### The pressure at which Nb (bcc) reaches a chosen density

We look for the pressure that brings the density of Nb (bcc) to 9.25 g/cm³, allowing a deviation of 0.09 g/cm³. Each run uses PET-MAD-S 1.6 in UPET 0.3.1. Runs are possible at 0, 4, 8 and 16 GPa and at no other setting.

Starting at 0 GPa, we obtain 8.47 g/cm³.

The value so far is too low. Since pressure raises the density, the next setting to try is 4 GPa, which gives 8.78 g/cm³.

A straight line through the last two runs reaches the target at about 10.1 GPa. The nearest available setting is 8 GPa, which gives 9.06 g/cm³.

Since the last step helped but fell short, the next run goes further, to 16 GPa, and gives 9.53 g/cm³.

The search ends without a match. The results for 8 GPa and 16 GPa, which sit next to each other among the available settings, lie on either side of 9.25 g/cm³, and neither is within the tolerance. The best of them is 8 GPa with 9.06 g/cm³. A straight line between them meets the target near 11.2 GPa.